Which biaxial strain in the (11-20) plane gives Al2Ga3InN6 (P3m1) a minimum direct gap of 0.90 eV, to within 0.01 eV? This is determined by calculations with PBEsol in Quantum ESPRESSO. No settings other than -1, 0, +1 and +2 % can be run.

The first run, at 0 %, gives 1.02 eV. Since one run cannot show the direction, and the value is above the target, the next run is at −1 %. It yields 1.04 eV.

The last step went in the wrong direction, so the next run is at +2 %, on the other side. It gives 0.77 eV. From the last two runs, a linear estimate gives roughly +0.6 %. The closest setting that can be used is +1 %. It yields 0.90 eV. That meets the target of 0.90 eV. Search complete.

All runs from the text above, in order of execution, are collected in the table below.

<table>
<tr><th>strain (%)</th><th>minimum direct gap (eV)</th></tr>
<tr><td>0</td><td>1.02</td></tr>
<tr><td>−1</td><td>1.04</td></tr>
<tr><td>2</td><td>0.77</td></tr>
<tr><td>1</td><td>0.90</td></tr>
</table>